To find the shear strain ε_xy at which C (diamond) attains a band gap of 4.10 eV, within 0.01 eV, we performed a series of LDA calculations with the unnamed plane-wave code. Since runs are possible only at 0, +0.29, +0.57, +0.86, +1.14, +1.43, +1.71 and +2 %, the answer is restricted to these values.

At 0 %, the initial run gives 4.17 eV. With the first run at the edge of the range giving too high a value, the search could continue in one direction only, and the run at +0.57 % then gave 4.13 eV. The last step moved the value in the right direction but not far enough, so we continued to +0.86 %, which gives 4.10 eV. This value lies within the tolerance, so the search was complete after three runs.